### Adjusting the thickness of a film with (11-20) faces to obtain a given mean nearest-neighbour distance in CoNi (WC type)

To find the thickness of a film with (11-20) faces for which the mean nearest-neighbour distance of CoNi (WC type) is 2.3876 Å (within 0.0005 Å), I ran a series of PET-OMat-S calculations in UPET 0.3.1. Only 3.7, 4.9, 6.1 and 7.4 Å can be used as settings.

The first run, at 3.7 Å, gives 2.3393 Å.

The value from the first run, taken at an end of the range, was too low. The settings left to try all lie on the same side of it. Of these, 6.1 Å is next, with a result of 2.3888 Å.

Since the results at 3.7 Å and 6.1 Å bracket the target, the next run was at 4.9 Å, between the two. It yields 2.3875 Å.

The value is within the tolerance, so the search was complete after three runs.